### Search among crystals of three elements for a target band gap

Target: band gap of 2.194 eV, tolerance 0.200 eV. Candidates: 11 crystals of three elements. Method: WC. Program: SIESTA 5.4.2. Calculations are made one candidate at a time. Atomic positions and cell parameters were taken from a preceding LDA relaxation.

The following table gives the mean atomic mass of every candidate, which is available in advance.

```json
[
  {"candidate": "GaNO4", "structure": "P3_121", "mean atomic mass (u)": 24.62},
  {"candidate": "Be2Ge2Pb", "structure": "P4/nmm", "mean atomic mass (u)": 74.10},
  {"candidate": "BaPbH4", "structure": "P-6m2", "mean atomic mass (u)": 58.09},
  {"candidate": "Y2CdSe4", "structure": "spinel", "mean atomic mass (u)": 86.59},
  {"candidate": "TaGaO4", "structure": "P3_121", "mean atomic mass (u)": 52.44},
  {"candidate": "MgSiO3", "structure": "R-3", "mean atomic mass (u)": 20.08},
  {"candidate": "Ga3InO6", "structure": "R3", "mean atomic mass (u)": 42.00},
  {"candidate": "CaBe2Ge2", "structure": "P4/nmm", "mean atomic mass (u)": 40.67},
  {"candidate": "MgSiO3", "structure": "Pnma", "mean atomic mass (u)": 20.08},
  {"candidate": "Hf3TiO8", "structure": "P-4m2", "mean atomic mass (u)": 59.28},
  {"candidate": "TaNbO5", "structure": "Pmn2_1", "mean atomic mass (u)": 50.55}
]
```

Selection rule, valid for crystals of three elements: a higher mean atomic mass mostly indicates a smaller band gap, according to earlier results.

Starting with Y2CdSe4, the calculation yields a band gap of 0.500 eV. The value is too low. Be2Ge2Pb, with its lower mean atomic mass of 74.10 u, is calculated next and yields 0.000 eV. The value for Be2Ge2Pb deviates from the trend expected from its mean atomic mass. Factors other than mean atomic mass evidently contribute. The search goes on. To raise the result, TaGaO4 is chosen, whose mean atomic mass is lower (52.44 u). Its value is 4.738 eV. Joining the last two results by a straight line gives a mean atomic mass of about 64.07 u for the target. The closest candidate left is Hf3TiO8, at 59.28 u, which yields 2.373 eV. This crystal is the one sought, and the search ends.